Search for the pressure that gives Y2GaInO6 (P-6m2) the wanted lattice parameter a

Here the question is at what pressure the lattice parameter a of Y2GaInO6 (P-6m2) comes to 3.563 Å within 0.002 Å, and it is answered by PBEsol calculations run in the unnamed plane-wave code. At 0, 2, 4 and 8 GPa, and at no other setting, runs could be performed.

Starting at 8 GPa, the calculation yields 3.539 Å. Because pressure usually shortens the lattice parameters, a result that is too low points to 4 GPa as the next setting. That run gives 3.562 Å. With this value inside the tolerance, the search is complete.